Using rev-vdW-DF2 in VASP, we calculate the density of states near the Fermi level of one candidate at a time, looking among 10 sheets that contain tantalum for one that gives 0.61 states/eV per atom within 0.02 states/eV per atom.

The following table collects the mean nearest-neighbour distance of each candidate from earlier calculations.

```
candidate                   form  mean nearest-neighbour distance (Å)
TiTaSnS6                2 layers                               2.4215
TaWMo2S8                2 layers                               2.4142
TaSeS                   4 layers                               2.5188
TaCrSe4             single layer                               2.5189
TaS2       turned 180°, S over S                               2.4736
ZrHfTaS6                2 layers                               2.5023
TaSe2               single layer                               2.6037
TaMoSe4                 2 layers                               2.5649
TaPtTe5             single layer                               2.7398
Ta2Te                   2 layers                               2.8829
```

Earlier results tell us something helpful about sheets that contain tantalum: those with a larger mean nearest-neighbour distance mostly have a higher density of states near the Fermi level. We let this guide the search.

Our first calculation is for ZrHfTaS6, with a result of 0.33 states/eV per atom. Since the value falls short, we look for a larger mean nearest-neighbour distance. TaSe2 has 2.6037 Å, and its result is 0.62 states/eV per atom. We are now close enough to the target of 0.61 states/eV per atom, and this crystal is the one we wanted.